# Setting the mean nearest-neighbour distance of ZrHfC2 (R-3m) through the shear strain between [1-100] and [0001]

At which shear strain between [1-100] and [0001] does the mean nearest-neighbour distance of ZrHfC2 (R-3m) reach 2.3009 Å, within 0.0020 Å? Answered by optB88-vdW calculations in CP2K 2026.2. Choice of setting is restricted to 0, +1.5, +3 and +4.5 %.

At +1.5 % the result is 2.3177 Å.

Too high. A second run at +4.5 % shows which way to go. It gives 2.2849 Å.

The last two points, joined by a straight line, give about +3.0 %. Closest available is +3 %, giving 2.3013 Å.

This is within tolerance, and the search ends after three runs.

The table lists each run in sequence.

```
strain (%)	mean nearest-neighbour distance (Å)
1.5	2.3177
4.5	2.2849
3	2.3013
```